The search covers 12 crystals that contain antimony, looking for a Young's modulus of 97 GPa within 2 GPa, and each candidate is calculated individually with r2SCAN+D3(BJ) in VASP 6.6.1. From earlier calculations, the formation energy of each candidate is already known:

| candidate | structure | formation energy (eV/atom) |
|---|---|---|
| Al4SbAs3 | P-43m | -0.4734 |
| SbAsTe3 | C2/m | -0.0441 |
| Al3GaSb2P2 | P-4m2 | -0.3981 |
| Mg3Sb2 | P-3m1 | -0.4790 |
| BiSbSe2S | P2/m | -0.3785 |
| BiSbS3 | R3m | -0.3816 |
| AlSb | zinc blende | -0.2161 |
| BiSbSe3 | R3m | -0.3517 |
| Sb2Te2Se | Cm | -0.1741 |
| Al2SbAs | P-4m2 | -0.3686 |
| Sb2Te3 | R-3m | -0.1348 |
| Sb2TeSe2 | C2/m | -0.2385 |

Among crystals that contain antimony, earlier results indicate that a higher formation energy usually goes with a lower Young's modulus. That trend is used to guide the search. Starting with Al3GaSb2P2, the calculation gives 103 GPa. As the result lies above the target, the search continues with Al2SbAs, where the formation energy is higher at -0.3686 eV/atom, and obtains 96 GPa. That matches the target of 97 GPa, and the search ends after two runs.